A target maximum zone-centre phonon frequency without LO shift among crystals of two elements

The aim is to find, among 11 crystals of two elements, one with a maximum zone-centre phonon frequency without LO shift of 98.0 cm⁻¹, within 6.0 cm⁻¹. Candidates are calculated one by one with MACE-MPA-0 in MACE.

From earlier calculations, the mean nearest-neighbour distance is known for every candidate:

<table>
<tr><th>candidate</th><th>structure</th><th>mean nearest-neighbour distance (Å)</th></tr>
<tr><td>Sn5Bi3</td><td>R3m</td><td>3.148</td></tr>
<tr><td>Ni5Pt</td><td>C2/m</td><td>2.534</td></tr>
<tr><td>Rh2S3</td><td>R-3c</td><td>2.380</td></tr>
<tr><td>PtRh2</td><td>R32</td><td>2.724</td></tr>
<tr><td>YAg2</td><td>I4/mmm</td><td>3.052</td></tr>
<tr><td>Ta2Ag3</td><td>I4/mmm</td><td>2.813</td></tr>
<tr><td>Ta3Cu4</td><td>I4/mmm</td><td>2.630</td></tr>
<tr><td>TaPd5</td><td>F-43m</td><td>2.734</td></tr>
<tr><td>Ni3S2</td><td>R32</td><td>2.234</td></tr>
<tr><td>MoC</td><td>zinc blende</td><td>2.020</td></tr>
<tr><td>Fe7W</td><td>Im-3m</td><td>2.506</td></tr>
</table>

Earlier results for crystals of two elements show that those with a larger mean nearest-neighbour distance mostly have a lower maximum zone-centre phonon frequency without LO shift. This guides the choice of candidate. The search starts with Ni3S2, which gives 274.9 cm⁻¹. Too high. Next comes YAg2, with a larger mean nearest-neighbour distance of 3.052 Å. Result: 148.6 cm⁻¹. Above the target. Sn5Bi3 has a larger mean nearest-neighbour distance, 3.148 Å, and gives 96.4 cm⁻¹. This crystal meets the target of 98.0 cm⁻¹, and the search ends after three runs.